## Single layers that contain iodine screened for a prescribed electron affinity

An electron affinity of 2.358 eV, within 0.090 eV, is the target of this search among 13 single layers that contain iodine. For each candidate, the electron affinity is obtained from a separate HSE06@PBE calculation in GPAW. Prior to these calculations, all structures were relaxed with r2SCAN. Below, each candidate is listed with its band gap from earlier calculations.

```
candidate  band gap (eV)
MgI2                 4.6
CaI2                 5.2
ZrTe2I2              1.9
HgI2                 2.8
InI3                 2.7
InI                  2.8
TlI                  3.3
LaTe2I2              1.8
NbS2I2               2.4
ZrI2                 0.8
KI                   5.0
HfTe2I2              1.8
YTe2I2               1.7
```

Candidates are selected using a trend found in earlier results for single layers that contain iodine: those with a larger band gap mostly have a smaller electron affinity.

1. The first candidate is ZrI2, for which an electron affinity of 3.354 eV is obtained.
2. A larger band gap is sought in the next candidate because the last result lies above the target. This leads to NbS2I2, with 2.4 eV, which gives 3.462 eV.
3. The calculation of NbS2I2 does not follow the rule of thumb, as the result moved away from the target. Other factors besides the band gap are thus involved, and the search continues. A larger band gap is sought in the next candidate because the last result lies above the target. This leads to MgI2, with 4.6 eV, which gives 2.413 eV.

This crystal is therefore accepted as the one looked for, and the search is concluded.